I wanted one of 15 films that contain tantalum with a density of states near the Fermi level of 0.633 states/eV per atom, within 0.020 states/eV per atom. The candidates were calculated one by one with PBEsol in the unnamed plane-wave code. Earlier calculations give the following mean nearest-neighbour distance for the candidates:

| candidate | crystal structure | film | mean nearest-neighbour distance (Å) |
|---|---|---|---|
| Ti2Ta2NbSi2Ge2(001) | – | 13 Å, Ti at the surface | 2.605 |
| Ta2Si(101) | – | 10 Å, Si at the surface | 2.565 |
| TaNbN(11-20) | P3m1 | 4.6 Å | 2.054 |
| Ta2W2CN3(11-20) | P3m1 | 4.4 Å | 2.078 |
| Ta2Ni3(110) | P4/nmm | 8.9 Å | 2.481 |
| Ti3Ta2Mo5(010) | – | 12 Å, Ta at the surface | 2.680 |
| Ti2Ta5W5Mo3(100) | – | 8 Å, Ti at the surface | 2.614 |
| Ta2Mo2CN(100) | I-4m2 | 8.7 Å | 2.088 |
| Ta2AlC(10-10) | P6_3/mmc | 10.6 Å | 2.297 |
| Ta3CN2(010) | Cm | 7.4 Å | 2.121 |
| TaMo2(100) | Fmmm | 7.9 Å | 2.631 |
| TaNb2N3(11-20) | P-6m2 | 8.8 Å | 2.138 |
| Ta4NbC4(001) | I4/m | 4.4 Å | 2.141 |
| TaGe2(0001) | – | 9 Å, Ge at the surface | 2.608 |
| Ta2C(10-10) | CdI2 type | 13.4 Å | 2.149 |

The earlier results for films that contain tantalum point to a trend: a larger mean nearest-neighbour distance mostly goes along with a higher density of states near the Fermi level. That's what guides the choice here.

1. The first candidate is Ta4NbC4(001), and its density of states near the Fermi level comes out at 0.500 states/eV per atom.
2. That's too low, so next is a crystal with a larger mean nearest-neighbour distance: Ta2AlC(10-10), at 2.297 Å. It gives 0.475 states/eV per atom.
3. Ta2AlC(10-10) went in the opposite direction to what the mean nearest-neighbour distance suggested, so the mean nearest-neighbour distance is only a rough guide. Since the result is below the target, I picked a crystal with a larger mean nearest-neighbour distance, Ta2Ni3(110) with 2.481 Å, and got 0.624 states/eV per atom.

This one meets the target of 0.633 states/eV per atom, so the search ends here after three runs.